To identify a crystal with an effective electron mass of 0.49 mₑ (tolerance 0.02 mₑ) among 12 crystals of space group R-3m that contain nitrogen, r2SCAN calculations were run in the unnamed code for one candidate at a time. The minimum direct gap of each candidate, known from earlier calculations, is listed below.

```json
[
  {"candidate": "YSc2Al2N5", "minimum direct gap (eV)": 1.8},
  {"candidate": "Sc3In2N5", "minimum direct gap (eV)": 2.2},
  {"candidate": "GaIn4N5", "minimum direct gap (eV)": 0.7},
  {"candidate": "Sc2AlIn2N5", "minimum direct gap (eV)": 2.4},
  {"candidate": "Sc4InN5", "minimum direct gap (eV)": 1.8},
  {"candidate": "MgSn3C4N8", "minimum direct gap (eV)": 2.2},
  {"candidate": "Sc4GaN5", "minimum direct gap (eV)": 1.7},
  {"candidate": "Si5PbN8", "minimum direct gap (eV)": 1.6},
  {"candidate": "CdCN2", "minimum direct gap (eV)": 2.8},
  {"candidate": "LaY4N5", "minimum direct gap (eV)": 0.8},
  {"candidate": "YGaN2", "minimum direct gap (eV)": 2.4},
  {"candidate": "Ca3MgC4N8", "minimum direct gap (eV)": 4.3}
]
```

Candidates were selected using the trend found earlier for crystals of space group R-3m that contain nitrogen: a larger minimum direct gap mostly came with a larger effective electron mass.

The first candidate was Ca3MgC4N8, for which the effective electron mass came out as 0.59 mₑ. As the last result was too high, the search moved to a smaller minimum direct gap and took Sc2AlIn2N5 (2.4 eV), giving 0.49 mₑ. This matched the target of 0.49 mₑ within the tolerance, so this crystal was the one being looked for.